The task was to identify which of 10 crystals of four elements has a band gap of 3.02 eV within 0.20 eV. The band gap was computed successively for individual candidates with optB88-vdW in SIESTA 5.4.2. All structures used here were relaxed beforehand with PBEsol.

The candidates and their previously known mean atomic mass are as follows.

\begin{tabular}{lrr}
\hline
candidate & structure & mean atomic mass (u) \\
\hline
Ba3ZrOsO7 & I4mm & 67.12 \\
Y2SiGeO7 & C2/m & 35.50 \\
AlGa4As4P & R3m & 63.65 \\
K2PNO6 & Pm & 21.92 \\
CoNiMo2Si2 & R-3m & 60.95 \\
NaLa2TaO6 & P2\_1/c & 57.78 \\
Al4CoNiIr2 & I4mm & 76.25 \\
Sc2Al3BN6 & Cm & 22.14 \\
La2ZnSiO6 & P4/mmm & 46.73 \\
Zr2HfGeO8 & P-4m2 & 46.80 \\
\hline
\end{tabular}

The choice of candidates was guided by earlier results for crystals of four elements, in which a higher mean atomic mass mostly goes with a smaller band gap. For CoNiMo2Si2, the first candidate, the calculation yields 0.00 eV. To raise the result, we selected a crystal with a lower mean atomic mass: Sc2Al3BN6, at 22.14 u. Its calculation yields 1.78 eV. Since the result is too low, K2PNO6, whose mean atomic mass is lower at 21.92 u, was calculated next, giving 3.02 eV. This crystal thus satisfies the target of 3.02 eV within the tolerance and is the one sought.